Searching among crystals that contain molybdenum for a given effective hole mass

Which of 12 crystals that contain molybdenum reaches an effective hole mass of 0.742 mₑ, within 0.010 mₑ? To answer this, the effective hole mass is calculated with r2SCAN in VASP, one candidate after another. The calculations start from crystal structures that had already been relaxed with PBE+D3(BJ).

Previous calculations supply the band gap of all candidates considered here, which are listed in the following table.

| candidate | band gap (eV) |
|---|---|
| MoS2 (R3m) | 0.9 |
| W3MoSe2S6 (Cm) | 0.9 |
| Mo4Te3S5 (Pm) | 0.3 |
| WMoSe2S2 (Cm) | 0.9 |
| WMoSe4 (P-6m2) | 0.9 |
| Mo2SeS3 (P3m1) | 0.8 |
| Mo4Te2SeS5 (Pm) | 0.4 |
| MoTeSe (P6_3mc) | 0.7 |
| Mo2SeS3 (P2/m) | 0.8 |
| W2Mo2Se7S (P3m1) | 0.7 |
| WMoO4 (Cm) | 0.9 |
| MoS2 (P6_3/mmc) | 0.9 |

For crystals that contain molybdenum, earlier results indicate that a larger band gap mostly comes with a smaller effective hole mass. This relation is used to direct the search. For the first candidate, WMoO4, the result is 0.488 mₑ. This falls short of the target, and the search therefore turns to a crystal with a smaller band gap, namely Mo4Te2SeS5 (0.4 eV). Its result is 0.865 mₑ. The result is too high, so a candidate with a larger band gap is needed, and MoTeSe, at 0.7 eV, gives 0.993 mₑ. The result for MoTeSe moved away from the target, contrary to the rule of thumb, which shows that the band gap is not all that counts. The search nevertheless continues. With the value too high, the next choice is Mo2SeS3 (P3m1), which has a larger band gap of 0.8 eV and gives 0.735 mₑ. It follows that this is the crystal being looked for, found after four runs.